## The biaxial strain in the (0001) plane at which Sn2SeS3 (P3m1) reaches the wanted density

For Sn2SeS3 (P3m1), we want a density of 4.963 g/cm³ (within 0.006 g/cm³) and ask which biaxial strain in the (0001) plane gives it. Calculations with PBE+D3(BJ) in GPAW were used to find out. The runs were limited to -0.75, 0, +0.75 and +1.5 %, so no other settings were available to us.

The first run, at +1.5 %, gives 4.832 g/cm³. Our current value is too low. From physics we expect that stretching a crystal usually lowers its density. Following that, we chose +0.75 %, and it gave 4.872 g/cm³. Following a straight line through the two latest points, the target should be at roughly -0.96 %. At -0.75 %, the closest setting available, we get 4.959 g/cm³. That is within the tolerance, so the search stops here.